The task is to find one of 11 crystals of space group P2/c whose band gap is 1.941 eV, within 0.100 eV. The band gap is obtained from calculations with PBEsol in FLEUR, made for a single candidate at a time. Before these calculations were made, the structures had been relaxed with a different method, r2SCAN.

For guidance we have the mean atomic mass of each candidate, which is known in advance and given in the following table.

| candidate | mean atomic mass (u) |
|---|---|
| AgAuTe4 | 136 |
| ZnWO4 | 52 |
| LuTaO4 | 70 |
| Sc3InN4 | 38 |
| ScNbO4 | 34 |
| NaAuTe4 | 122 |
| NbGaO4 | 38 |
| Hf2N2O | 80 |
| TaNbAs4 | 96 |
| MnWO4 | 50 |
| NbInO4 | 45 |

Earlier results for crystals of space group P2/c show that those with a higher mean atomic mass mostly have a smaller band gap. This guides the choice among the candidates.

Taking NaAuTe4 as the first candidate, we obtain a band gap of 0.440 eV. This is too low, so a crystal with a lower mean atomic mass comes next: Hf2N2O, whose mean atomic mass is 80 u. It gives 1.964 eV. That agrees with 1.941 eV within the tolerance, so this crystal is the one we were looking for.